A target surface energy among films with (0001) faces

Calculations with WC in SIESTA are run on 11 films with (0001) faces in turn. The aim is a surface energy of 0.8 J/m². The tolerance is 0.1 J/m².

Earlier calculations give the mean nearest-neighbour distance for every candidate. They are listed below.

```
candidate     crystal structure    film  mean nearest-neighbour distance (Å)
Rh2O3(0001)                R-3c   7.0 Å                                 1.97
Pb(0001)                    hcp  14.6 Å                                 3.43
Ti2O3(0001)                R-3c   6.9 Å                                 1.91
Si3N4(0001)              P6_3/m   4.4 Å                                 1.68
In2O3(0001)                R-3c   7.3 Å                                 2.09
GeO2(0001)               P3_121   5.6 Å                                 1.72
Fe3Ni2(0001)               R-3m   8.1 Å                                 2.32
Ag3Sn(0001)            P6_3/mmc   9.5 Å                                 2.93
Li3Ag(0001)            P6_3/mmc  11.6 Å                                 2.74
CoNi2(0001)               P-3m1   6.0 Å                                 2.42
Ga2Se3(0001)               R-3c   8.8 Å                                 2.58
```

Earlier results cover films with (0001) faces. They show that a larger mean nearest-neighbour distance mostly comes with a lower surface energy. The workflow uses this to pick candidates.

Si3N4(0001) is calculated first. It gives 3.1 J/m². The value exceeds the target. A crystal with a larger mean nearest-neighbour distance is chosen next: Ag3Sn(0001), at 2.93 Å. It gives 0.8 J/m². This is the crystal the search was looking for. It was found after two runs.